**Screening of sheets that contain selenium for a prescribed ionisation energy**

Using GPAW 26.7.0 and LDA, the ionisation energy is calculated for candidates from a set of 10 sheets that contain selenium, one at a time, until a value within 0.02 eV of 5.65 eV is found. Structures used in these calculations had been relaxed with PBE.

Table: band gap of each candidate, taken from earlier calculations.

```
candidate      band gap (eV)
Sb2Se3                  0.72
MnPtSe2S2               0.24
Bi2Sb2Se3S3             0.47
SiGeSn2Se6S2            0.30
Sc2BiSbTe4Se2           0.63
SiGeSn2Se4S4            0.36
Hf4Se5S3                0.53
Bi2Sb2Te3SeS2           0.55
Bi6Te6SeS2              0.79
WMoSe2S2                1.47
```

Earlier results for sheets that contain selenium show that those with a larger band gap mostly have a lower ionisation energy. This guides the choice of candidates.

The search begins with Sb2Se3, which gives 5.27 eV.

To raise the result, SiGeSn2Se6S2 is chosen, whose band gap is smaller (0.30 eV). Its value is 6.16 eV.

Since the value exceeds the target, the search moves to a larger band gap. Sc2BiSbTe4Se2, at 0.63 eV, gives 5.56 eV.

The two most recent results, on a straight line, reach the target at a band gap of approximately 0.58 eV. Calculated next: Bi2Sb2Te3SeS2 (0.55 eV), with 5.66 eV.

The search is complete: the crystal sought has been identified after four runs.